For Bi2Se3 (R-3m), we look for the biaxial strain in the (0001) plane at which the band gap comes to 1.018 eV, allowing a deviation of 0.008 eV. Each run uses PBE0 in PySCF 2.15.1. All geometries come from an earlier relaxation with PBE+D3(BJ). Calculations are available only at the following settings: 0, +1, +2 and +3 %.

To start, we try +2 %, which gives 0.956 eV. One run cannot show whether to increase or decrease the setting, and the value is too low. At +1 % we obtain 1.013 eV. Since this result is within the tolerance of the target, no further run is needed.